Which biaxial strain in the (0001) plane gives KSrCO3F (P-6m2) the wanted band gap

At which biaxial strain in the (0001) plane does the band gap of KSrCO3F (P-6m2) reach 4.180 eV, within 0.008 eV? We answer this with PBE calculations in GPAW. We can run calculations only at -2, -1, 0, +1 and +2 %.

Starting at 0 %, the calculation gives 4.106 eV.

To find the direction after a result below the target, we run at −2 % and obtain 4.180 eV.

This value falls within the tolerance, and the search concludes.